**Finding a crystal with the wanted substitution energy among gallium-doped crystals**

Among 9 gallium-doped crystals, we want one whose substitution energy comes to 1.05 eV, within 0.10 eV. Calculations run one candidate at a time with PBEsol in the unnamed code. We already have the change in volume per atom for all candidates from earlier calculations. Here they are:

```
candidate   crystal structure                      defect  change in volume (%)
Al6C3N2                  R-3m  Ga-doped, cell of 44 atoms                   0.2
Na7Al3O8                  P-1  Ga-doped, cell of 36 atoms                   0.7
HfTi2VO8                 Cmm2  Ga-doped, cell of 24 atoms                   1.1
CdGeAs2                 I-42d  Ga-doped, cell of 32 atoms                  -0.2
ZnCdHg2Te4                I-4  Ga-doped, cell of 32 atoms                   0.0
Al7Cu                    P2/m  Ga-doped, cell of 32 atoms                   0.0
BN                   wurtzite  Ga-doped, cell of 72 atoms                   2.3
Sr2TaAlO6               Fm-3m  Ga-doped, cell of 40 atoms                   1.1
MoSiGe                   I4mm  Ga-doped, cell of 27 atoms                   0.6
```

Earlier results for gallium-doped crystals show that those with a larger change in volume per atom mostly have a higher substitution energy, which helps choose where to look next.

1. The first candidate is Ga-doped Sr2TaAlO6, and its substitution energy comes out as 3.22 eV.
2. The result is too high, so the next change in volume per atom should be smaller. Ga-doped Al6C3N2 has 0.2 %. It gives 1.10 eV.

That matches the target of 1.05 eV, and the search ends after two runs.